The mean nearest-neighbour distance is calculated with PET-OMAD-S in UPET 0.3.1 for one candidate at a time, until one of 10 crystals that contain carbon gives 2.1958 Å within 0.0100 Å.

The mean atomic mass, already known for each candidate, is listed below.

\begin{tabular}{lrr}
\hline
candidate & structure & mean atomic mass (u) \\
\hline
Ta2Nb3VC6 & C2/m & 64 \\
Zr2CN & Imma & 52 \\
Sc3C2I & P-3m1 & 48 \\
TiTa2C3 & P-3m1 & 74 \\
TiSiGeC & P3m1 & 40 \\
Si2Ge2PbC & Cm & 70 \\
SiSnPbC & Pmm2 & 92 \\
Si3Pb3C2 & P3m1 & 91 \\
Zr3Si5Ge4C4 & Pm & 47 \\
TaNbC2 & R-3m & 74 \\
\hline
\end{tabular}

Among crystals that contain carbon, a higher mean atomic mass has mostly been found together with a larger mean nearest-neighbour distance in earlier calculations, and the search is guided accordingly.

Ta2Nb3VC6 is calculated first, giving 2.1643 Å.

Since the value is too low, Si2Ge2PbC is calculated next for its higher mean atomic mass of 70 u. The result is 2.2015 Å.

This matches 2.1958 Å within the tolerance, so the search is concluded with this crystal.